This section locates, by LDA calculations in the unnamed plane-wave code, the biaxial strain in the (0001) plane for which the density of SiGe2Sn (P3m1) equals 5.02 g/cm³ within 0.01 g/cm³. Calculations are available only at 0, +1, +2 and +3 %.

We begin at +3 %, which gives 4.78 g/cm³. It is known that stretching a crystal usually lowers its density. As the result was too low, the search moved to +1 % and obtained 4.94 g/cm³. A straight line through the last two runs reaches the target at about 0.0 %. The nearest available setting, 0 %, gives 5.02 g/cm³. The target of 5.02 g/cm³ is thus met within the tolerance, and the search stops here.

For reference, the table gives all runs in the sequence in which they were performed.

```
strain (%),density (g/cm³)
3,4.78
1,4.94
0,5.02
```